### Screening crystals of space group P2_13 for a target formation energy

The question addressed here is which of 8 crystals of space group P2_13 has a formation energy of −0.338 eV/atom, within 0.040 eV/atom. The formation energy is calculated with PBEsol in the unnamed code, one candidate at a time.

The mean atomic mass of each candidate is already known and is listed below.

| candidate | mean atomic mass (u) |
|---|---|
| OsPb | 199 |
| OsSi | 109 |
| GaPt | 132 |
| OsGe | 131 |
| AlNi | 43 |
| AuSnSb | 146 |
| AlPd | 67 |
| LaRhSi | 90 |

For crystals of space group P2_13, earlier results indicate that the formation energy is mostly higher where the mean atomic mass is higher. The choice of the next candidate follows this.

The first candidate is LaRhSi, whose formation energy comes out as −0.963 eV/atom. As the value falls short of the target, the next candidate is chosen with a higher mean atomic mass. This is GaPt (132 u), which yields −0.664 eV/atom. This is too low, so a crystal with a higher mean atomic mass is taken next: AuSnSb, whose mean atomic mass is 146 u. It gives −0.151 eV/atom. After three runs, no crystal satisfying the criterion has been found. The results obtained and the rule that directed the search indicate a mean atomic mass in the range from 132 u to 146 u for the wanted crystal. No candidate that has not yet been tried lies in this range. The nearest value recorded is −0.151 eV/atom, for AuSnSb.